**Tuning the volume per atom of MoN (WC type) by biaxial strain in the (0001) plane**

At what biaxial strain in the (0001) plane does the volume per atom of MoN (WC type) equal 10.555 Å³ to within 0.040 Å³? This is determined by PET-OMat-S calculations in UPET. The set of permitted settings is restricted to -3, -1.5, 0, +1.5 and +3 %.

Run 1: at 0 %, result 10.173 Å³. It is known that stretching a crystal usually gives it more volume. With the present value too low, the next run uses +1.5 % and gives 10.348 Å³. The linear estimate based on the last two runs is +3.3 %. At +3 %, the nearest setting available, the result is 10.535 Å³. With this result the target of 10.555 Å³ is reached within the tolerance, and the search stops.